## Finding the biaxial strain in the (0001) plane that gives GeSb4Te7 (P-3m1) a chosen volume per atom

At what biaxial strain in the (0001) plane does the volume per atom of GeSb4Te7 (P-3m1) reach 31.31 Å³, to within 0.03 Å³? We answer this with calculations using rev-vdW-DF2 in VASP. Calculations are possible at -1, -0.5, 0, +0.5 and +1 %, but not at any setting in between.

At 0 %, the first calculation gives 31.62 Å³. Our value is too high. It is known that stretching a crystal usually gives it more volume, so the search continues with -0.5 %. This gives 31.48 Å³.

From a straight line through the two most recent points, the target lies near -1.11 %. At -1 %, the nearest available setting, the result is 31.33 Å³. As this falls within the tolerance, we stop the search, having made three runs in total.